Finding the pressure at which Fe2SeS (P-6m2) reaches a set lattice parameter c

Goal: a lattice parameter c of 5.178 Å for Fe2SeS (P-6m2), within 0.003 Å, by adjusting the pressure. All runs use r2SCAN+SOC in the unnamed plane-wave code. The available settings are 0, 2, 4 and 6 GPa. I cannot run the calculation at any other value.

Starting at 0 GPa, I get 5.233 Å. The value so far is too high. Since pressure usually shortens the lattice parameters, I moved to 2 GPa, which gave 5.214 Å. The straight line through the last two results crosses the target at about 5.8 GPa. At the nearest setting, 6 GPa, I get 5.177 Å. The value is within the tolerance, which completes the search in three runs.